**Which of the crystals of space group Imm2 that contain nitrogen has the wanted mean nearest-neighbour distance**

Here, 10 crystals of space group Imm2 that contain nitrogen are candidates, and the task is to find one whose mean nearest-neighbour distance is 2.234 Å, within 0.020 Å. Mean nearest-neighbour distance is calculated for each in turn with PET-MAD-S 1.6 in UPET. The table lists the mean atomic mass of each candidate, which is already known.

| candidate | mean atomic mass (u) |
|---|---|
| Ga3As2N | 62.2 |
| In3AsPN | 77.4 |
| VMoN2 | 43.7 |
| HfMo4CN4 | 63.0 |
| Al3AsPN | 33.5 |
| Ga3In2As3N2 | 69.2 |
| HfTiMoN3 | 60.7 |
| Ga3AsPN | 54.8 |
| B3As2N | 32.7 |
| Hf3Si3N8 | 52.3 |

Earlier results for crystals of space group Imm2 that contain nitrogen show that those with a higher mean atomic mass mostly have a larger mean nearest-neighbour distance, and this guides the choice.

The first candidate is B3As2N, with a mean nearest-neighbour distance of 1.761 Å.

Ga3In2As3N2 follows, as its mean atomic mass of 69.2 u is higher and the last result was too low. The result is 2.288 Å.

Drawing a straight line through the last two results points to a mean atomic mass of about 65.5 u. HfMo4CN4, with 63.0 u, is nearest among those left and gives 2.133 Å.

Across three runs, the search did not find the wanted crystal. Going by the results and the guiding rule, its mean atomic mass ought to be between 63.0 u and 69.2 u. None of the untried candidates is in that range. The closest result came from Ga3In2As3N2, at 2.288 Å.